At what biaxial strain in the (001) plane is the isotopically pure lattice thermal conductivity at 300 K of NaPN2 (I-42d) equal to 13.87 W/(m K), within 0.10 W/(m K)? PBEsol calculations in Quantum ESPRESSO 7.5 give the answer. The search is limited to 0, +1.5, +3 and +4.5 %, as runs at other settings are not possible.

First run: 0 %, result 15.74 W/(m K). Starting at the extreme setting left a value that is too high. Every remaining setting lies on one side. The next run uses +1.5 % and gives 14.71 W/(m K). The last two results, joined by a straight line, hit the target at about +2.7 %. A run at +3 %, the nearest setting, gives 13.85 W/(m K). Close enough to the target. Search finished after three runs.